We look among 8 crystals of space group P4/mmm that contain chlorine for one with a maximum zone-centre phonon frequency without LO shift of 235.93 cm⁻¹, within 2.00 cm⁻¹. The candidates are calculated one after the other with PET-OMat-S+D3(BJ), using UPET 0.3.1. For each candidate we already know the mean atomic mass, as listed below.

```
candidate   mean atomic mass (u)
K2CuCl4                     40.5
CsRbPb2Cl6                  84.5
K2NiCl4                     39.8
CsNaPb2Cl6                  78.3
CsKPb2Cl6                   79.9
Rb2SnPbCl6                  71.0
CsKGe2Cl6                   53.0
Rb2ICl                      83.3
```

For crystals of space group P4/mmm that contain chlorine, previous results indicate that the maximum zone-centre phonon frequency without LO shift is mostly lower where the mean atomic mass is higher. The search makes use of this when choosing the next crystal.

1. The first candidate is Rb2ICl, whose maximum zone-centre phonon frequency without LO shift comes out as 114.35 cm⁻¹.
2. That is too low, so the next candidate is a crystal with a lower mean atomic mass: CsKGe2Cl6, whose mean atomic mass is 53.0 u. It gives 240.00 cm⁻¹.
3. Since the value exceeds the target, the next candidate should have a higher mean atomic mass. This is Rb2SnPbCl6, at 71.0 u, which yields 246.89 cm⁻¹.
4. Contrary to the rule of thumb, Rb2SnPbCl6 takes us further from the target. Clearly mean atomic mass is not the only factor, and we continue. Since the value exceeds the target, the next candidate should have a higher mean atomic mass. This is CsNaPb2Cl6, at 78.3 u, which yields 235.89 cm⁻¹.

This crystal is therefore the one we were looking for, and no further candidates need checking.